This section determines the pressure for which P3N5 (Imm2) attains a minimum direct gap of 4.869 eV, to within 0.008 eV, using HSE06 calculations in Quantum ESPRESSO. The crystal structures used here had been relaxed beforehand with r2SCAN. Only the settings 0, 4, 8 and 16 GPa are available for the runs.

Starting at 0 GPa, the calculation returns 4.887 eV. The search began at one of the two extreme settings, and the value obtained there was too high. This leaves only the settings on a single side as options, and 8 GPa was run next. It gave 4.809 eV.

The runs at 0 GPa and 8 GPa fall on either side of the target, and so 4 GPa, lying between them, is chosen next. It yields 4.866 eV. This is within the tolerance, and the search ends here after three runs. A closer estimate follows from interpolating between the runs, which gives about 3.43 GPa for exactly 4.869 eV.